Which of 8 aluminium-doped crystals that contain nitrogen has a maximum gap near the Fermi level of 1.00 eV, within 0.04 eV? The maximum gap near the Fermi level is calculated for one candidate at a time, with r2SCAN in VASP 6.6.1. Earlier calculations give the change in volume per atom of each candidate. The table lists them.

\begin{tabular}{lrrr}
\hline
candidate & crystal structure & defect & change in volume (\%) \\
\hline
Si3N4 & I-43d & Al-doped, cell of 28 atoms & 1.53 \\
Ge3Sn3N8 & C2 & Al-doped, cell of 28 atoms & 0.32 \\
Ti5SiN8 & I-4 & Al-doped, cell of 28 atoms & -0.90 \\
Ga2InN3 & P6\_3mc & Al-doped, cell of 36 atoms & -0.46 \\
Zr3Ge3N8 & C2 & Al-doped, cell of 28 atoms & 0.32 \\
Sc4InN5 & I4/m & Al-doped, cell of 40 atoms & -1.74 \\
Sc3InN4 & C2/m & Al-doped, cell of 32 atoms & -2.25 \\
Si3Sn3N8 & C2 & Al-doped, cell of 28 atoms & 1.13 \\
\hline
\end{tabular}

Among aluminium-doped crystals that contain nitrogen, earlier results link change in volume per atom and maximum gap near the Fermi level. A larger change in volume per atom mostly means a larger maximum gap near the Fermi level. We pick candidates on that basis.

1. The first candidate is Al-doped Ti5SiN8. Its maximum gap near the Fermi level comes out as 1.46 eV.
2. Above the target. The next candidate, Al-doped Sc4InN5, has a smaller change in volume per atom of -1.74 %. It gives 1.19 eV.
3. That is too high. So a crystal with a smaller change in volume per atom is next: Al-doped Sc3InN4, with -2.25 %. It gives 0.99 eV.

So this is the crystal we wanted. It meets 1.00 eV.